Among 13 crystals with the cubic perovskite structure that contain oxygen, we seek a crystal whose longitudinal speed of sound equals 10.515 km/s to within 0.100 km/s. Candidates are calculated one after the other with MACE-MPA-0, using MACE. The candidates are listed below with their mean atomic mass, which is known beforehand.

| candidate | mean atomic mass (u) |
|---|---|
| SrGeO3 | 41.6 |
| YBO3 | 29.5 |
| TiGeO3 | 33.7 |
| CaTaO3 | 53.8 |
| YAlO3 | 32.8 |
| SrHfO3 | 62.8 |
| KNbO3 | 36.0 |
| BaSnO3 | 60.8 |
| HfSnO3 | 69.0 |
| CaSiO3 | 23.2 |
| SrSnO3 | 50.9 |
| SrNbO3 | 45.7 |
| YGaO3 | 41.3 |

For crystals with the cubic perovskite structure that contain oxygen, previous calculations indicate that the longitudinal speed of sound is mostly lower where the mean atomic mass is higher. The candidates are selected on this basis.

The search begins with YGaO3. Its longitudinal speed of sound is 7.192 km/s.

The value lies below the target. Choosing a lower mean atomic mass, the next candidate is YBO3 at 29.5 u, giving 8.685 km/s.

This is too low, so a crystal with a lower mean atomic mass is taken next: CaSiO3, with a mean atomic mass of 23.2 u. It gives 10.457 km/s.

With 10.457 km/s, CaSiO3 satisfies the target, and the search is complete after three runs.